Biaxial strain in the (0001) plane as a means of setting the mean nearest-neighbour distance of Al2GaN3 (P-3m1)

This page records a search for the biaxial strain in the (0001) plane that brings the mean nearest-neighbour distance of Al2GaN3 (P-3m1) to 2.0498 Å (tolerance 0.0020 Å), using PBE as implemented in Quantum ESPRESSO. Calculations are available only at -1.2, 0, +1.2 and +2.4 %.

The search begins at 0 %, where the result is 2.0637 Å. So far the value is too high. It is known that stretching a crystal usually moves its atoms apart. The search therefore continues with −1.2 %, and the result is 2.0496 Å. This value meets the target within the tolerance, and the search is therefore complete. An interpolation between the runs places the exact target of 2.0498 Å near −1.18 %.